**Searching crystals of space group I-4m2 for a given minimum direct gap**

Find which of 8 crystals of space group I-4m2 has a minimum direct gap within 0.1 eV of 3.3 eV. Each candidate is calculated in turn, using PBEsol in GPAW. For reference, earlier calculations provide the mean nearest-neighbour distance of every candidate:

```
candidate  mean nearest-neighbour distance (Å)
ZrGeO4                                  1.9333
KLiCdTe2                                3.0146
MgCd2SeS2                               2.5062
Zn3TeSe2                                2.4818
TiSnO4                                  1.9859
Zn2CdS3                                 2.3595
Si5Ge                                   2.3654
Cd3Te2S                                 2.6759
```

Earlier results for crystals of space group I-4m2 show that those with a larger mean nearest-neighbour distance mostly have a smaller minimum direct gap. This guides the choice. The calculation for Si5Ge, taken first, gives 0.5 eV. The result is too low, so a crystal with a smaller mean nearest-neighbour distance comes next: ZrGeO4, with a mean nearest-neighbour distance of 1.9333 Å. It gives 3.3 eV. This is the crystal we were looking for, so the search ends here.